Finding a target formation energy among crystals of four elements

Sought is a crystal among 9 crystals of four elements whose formation energy is −1.001 eV/atom (within 0.040 eV/atom). Candidates are calculated one after the other with PBE, using VASP. The candidates are listed with their known mean atomic mass.

```
candidate            mean atomic mass (u)
Nb3Co4IrB2 (P4/mbm)                    73
TbHo2Cr2Ge2 (Pbcm)                    105
Dy3Mn7BC (P6_3/mmc)                    75
MgSnPb4Te6 (P-3m1)                    145
LiPb2IO6 (Fm-3m)                       64
KNaBi2O6 (R3)                          58
ZnCd2HgTe4 (P3m1)                     125
Cs2NaLaCl6 (Fm-3m)                     64
Hf3Cr3CN5 (P3m1)                       64
```

Among crystals of four elements, a higher mean atomic mass has mostly been found together with a higher formation energy in earlier results. The choice of the next candidate was guided by this. The first candidate is Nb3Co4IrB2, for which −0.295 eV/atom is obtained. The value lies above the target, and a candidate with a lower mean atomic mass is taken: KNaBi2O6 (58 u), which gives −1.174 eV/atom. The result is below the target. LiPb2IO6, whose mean atomic mass is higher (64 u), is calculated next, and −1.006 eV/atom is obtained. Since the result lies within the tolerance of the target, the search among the crystals is ended here, after three runs.